Using UPET with PET-MAD-S 1.6, a series of runs is made to locate the share of Si replaced by Ge at which the lattice parameter a of PdPtSi2 (Pmc2_1) matches 3.485 Å to within 0.001 Å. The available runs are restricted to 0, 6.25, 12.5 and 25 %.

Run one is made at 6.25 % and gives 3.495 Å.

That is too high, but which way to go is not yet known from one run. A trial at 0 % gives 3.486 Å. That lies within tolerance of the target of 3.485 Å, and the search stops after two runs.